Finding the isotropic strain that gives Al2O3 (corundum) a target pressure

The goal is the isotropic strain that brings the pressure of Al2O3 (corundum) to 11.42 GPa, within 1.00 GPa. We calculate with PBE in the unnamed plane-wave code. A run is possible at -3, -2.25, -1.5 and −0.75 %, and at no setting in between or beyond.

The first run, at −0.75 %, gives 5.45 GPa. Because the value is too low and compressing the lattice raises the pressure, the search chooses −2.25 % next. That run returns 18.02 GPa.

A straight line through the two latest runs hits the target at roughly −1.46 %. At −1.5 %, the nearest available setting, the result is 11.43 GPa. This lies within the tolerance, so the search stops.

This table collects the runs described so far and keeps their order of execution.

```
strain (%)	pressure (GPa)
-0.75	5.45
-2.25	18.02
-1.5	11.43
```